# Finding the pressure that gives SrZrAl2O6 (R32) the wanted density

The aim here is to find the pressure at which the density of SrZrAl2O6 (R32) reaches 5.67 g/cm³, within 0.02 g/cm³. The calculations use PET-MAD-S 1.6 in UPET. The settings available for the runs were 0, 3, 6 and 12 GPa, and no others.

The search begins at 0 GPa, with a result of 5.34 g/cm³.

The value so far is too low. Since pressure raises the density, the next setting should lie on the side that corrects this, so we try 6 GPa, which gives 5.51 g/cm³.

Going by a straight line through the last two runs, the target lies at about 11.6 GPa. So the next run is at 12 GPa, the nearest possible setting, which gives 5.66 g/cm³.

This run, at 12 GPa, gives 5.66 g/cm³ and meets the target, so we stop after three runs.